## Search for the biaxial strain in the (001) plane that gives MnBiS2Cl (C2/m) the wanted volume per atom

Using GPAW with PBEsol, a series of runs for MnBiS2Cl (C2/m) was made to locate the biaxial strain in the (001) plane that gives a volume per atom of 22.1 Å³ to within 0.1 Å³. Only the settings 0, +1, +2 and +3 % were accessible in the calculations.

A value of 21.6 Å³ is obtained in the first run, at 0 %. So far the result is too low, and stretching a crystal usually gives it more volume. The search therefore moves to +1 %, where the value is 21.8 Å³.

Still short of the target, the search continues further on at +2 %, where the result is 22.1 Å³. That is close enough to 22.1 Å³, and the search concludes after three runs.